Target: density of 4.314 g/cm³ for SiO2 (rutile), within 0.020 g/cm³. Setting to vary: biaxial strain in the (001) plane. Calculations with PBE in Quantum ESPRESSO. Settings are limited to -3.6, -2.4, -1.2 and 0 %. Other values cannot be run.

Started at 0 %. Result: 4.128 g/cm³. So far the value is too low. We know that stretching a crystal usually lowers its density. That points to -1.2 %, which gives 4.202 g/cm³.

Still short of target. Pushed on to -3.6 %. Result is 4.351 g/cm³. The target sits between -3.6 % and -1.2 %. So -2.4 % next. Value: 4.276 g/cm³. -3.6 % and -2.4 % are neighbours, and the target of 4.314 g/cm³ falls between their results. Neither is close enough. The search ends without a match. Best is -3.6 %, at 4.351 g/cm³. Linear interpolation gives about -3.0 % for the target.